Among 12 crystals of two elements, the question is which has a volume per atom of 29.17 Å³, within 0.70 Å³. To answer it, candidates are calculated in turn with rev-vdW-DF2 in VASP. The mean atomic mass of each candidate is already known and is listed in the table below.

\begin{tabular}{lrr}
\hline
candidate & structure & mean atomic mass (u) \\
\hline
HfTe2 & P6\_3/mmc & 144.6 \\
In2Te3 & C2/m & 122.5 \\
SnF2 & P2\_12\_12\_1 & 52.2 \\
SnI2 & Pnma & 124.2 \\
MgO & P4/mmm & 20.2 \\
NiI2 & CdI2 type & 104.2 \\
MgSe2 & Pa-3 & 60.7 \\
MoN & P6\_3mc & 55.0 \\
Li2S & antifluorite & 15.3 \\
WP2 & I4/mmm & 81.9 \\
Ga4P & P-43m & 62.0 \\
InAs & zinc blende & 94.9 \\
\hline
\end{tabular}

Within crystals of two elements, the volume per atom has mostly been larger where the mean atomic mass is higher, according to earlier results. This rule, limited to crystals of two elements, steers the choice of candidates. We begin with MgO. Its volume per atom comes out as 16.07 Å³. Because this is too low, we try WP2, which has a higher mean atomic mass (81.9 u), and obtain 13.78 Å³. Contrary to the rule of thumb, WP2 takes the value further from the target. Clearly the mean atomic mass is not the only factor, and we go on. Since the result lies below the target, we turn to a crystal with a higher mean atomic mass. This is SnI2, at 124.2 u, and it gives 39.63 Å³. A linear estimate through the last two results gives a mean atomic mass of about 107.1 u. Next is NiI2, with 104.2 u, the closest among the remaining candidates. The result is 28.82 Å³. This is close enough to 29.17 Å³, so this crystal is the answer to the search.